Selecting crystals of space group Fm-3m by formation energy

This entry seeks, among 15 crystals of space group Fm-3m, one with a formation energy of -2.16 eV/atom, within 0.10 eV/atom. The formation energy is calculated for one candidate at a time with r2SCAN in VASP.

Below, the mean nearest-neighbour distance of each candidate is given as found in earlier calculations.

```
candidate  mean nearest-neighbour distance (Å)
Ba2NbInO6                                 2.20
KBaV2O6                                   2.09
Sr2HfSnO6                                 2.21
Ba2SnPbO6                                 2.25
NaLaZr2O6                                 2.23
Rb2NaScF6                                 2.25
WPb3S6                                    2.63
Sr2ZrGeO6                                 2.10
Rb2PtCl6                                  2.60
Cs2LiYCl6                                 2.83
Ba2WMoO6                                  2.17
Zr6AlSnC2                                 2.46
Sr2CrPbO6                                 2.12
MnNi6Sn                                   2.57
SrCaTi2O6                                 2.10
```

Within crystals of space group Fm-3m, earlier results link a larger mean nearest-neighbour distance to a higher formation energy in most cases, which guides the choice of candidates. The search opens with Sr2HfSnO6, whose formation energy comes out as -3.12 eV/atom. Since the result falls short of the target, Ba2SnPbO6 follows, its mean nearest-neighbour distance being larger at 2.25 Å. The result is -2.21 eV/atom. With this result, the crystal sought has been found, and the search stops after two runs.